Among 8 crystals of space group R3m that contain selenium, we seek a maximum zone-centre phonon frequency without LO shift of 341.6 cm⁻¹, allowing a deviation of 6.0 cm⁻¹. Calculations with PBEsol in Quantum ESPRESSO proceed one candidate at a time. Previous calculations provide the bulk modulus of all candidates, and the following table summarizes them.

| candidate | bulk modulus (GPa) |
|---|---|
| BeCdSeS | 66.0 |
| MgZnSe2 | 55.4 |
| MgCdSe2 | 49.4 |
| MgHgSe2 | 48.9 |
| GeSnSeS | 49.1 |
| AlHgSbSe | 51.0 |
| Tl3BiSe3 | 23.6 |
| AlHgAsSe | 60.7 |

For crystals of space group R3m that contain selenium, previous results indicate that bulk modulus and maximum zone-centre phonon frequency without LO shift mostly rise together, so that a higher bulk modulus points to a higher maximum zone-centre phonon frequency without LO shift. This serves as a guide in the search.

A first calculation, for MgCdSe2, returns 276.6 cm⁻¹. Too low a value calls for a higher bulk modulus. With 55.4 GPa, MgZnSe2 fits, and its calculation yields 294.3 cm⁻¹. Since the result falls short of the target, the next candidate has a higher bulk modulus. We take AlHgAsSe (60.7 GPa) and find 343.6 cm⁻¹. This crystal matches the target 341.6 cm⁻¹ and ends the search after three runs.